Crystals that contain gallium: looking for a suitable effective hole mass

Here is the search for an effective hole mass of 1.3 mₑ, within 0.1 mₑ, among 10 crystals that contain gallium. The effective hole mass was calculated for one candidate at a time, with PBEsol in FLEUR MaX-R8.1. Earlier calculations already give us the band gap for every candidate, listed here:

| candidate | band gap (eV) |
|---|---|
| GaInP2 (P-4m2) | 0.908 |
| AlGaO3 (R3c) | 3.901 |
| ScGaN2 (R-3m) | 1.372 |
| GaAlN2 (R3m) | 2.656 |
| AlGaIn2S6 (R3) | 0.924 |
| Al2GaN3 (Immm) | 2.638 |
| GaInO3 (P6_3/mmc) | 1.495 |
| Li3Al2GaO6 (C2/m) | 5.163 |
| MgTiGaIr (F-43m) | 1.009 |
| YGaN2 (R-3m) | 1.443 |

For crystals that contain gallium, previous results suggest that where the band gap is larger, the effective hole mass is mostly larger too. I let that guide the search.

The search began with MgTiGaIr, giving 0.7 mₑ.

Being below the target, this pointed towards a larger band gap, so I took GaAlN2 next, with a band gap of 2.656 eV, and got 0.5 mₑ.

GaAlN2 went the wrong way, contrary to the rule of thumb, which shows that the band gap is not the whole story. With the result too low, I turned to Li3Al2GaO6, which has a larger band gap (5.163 eV), and obtained 1.3 mₑ.

This crystal fits the target, so no further candidates needed checking.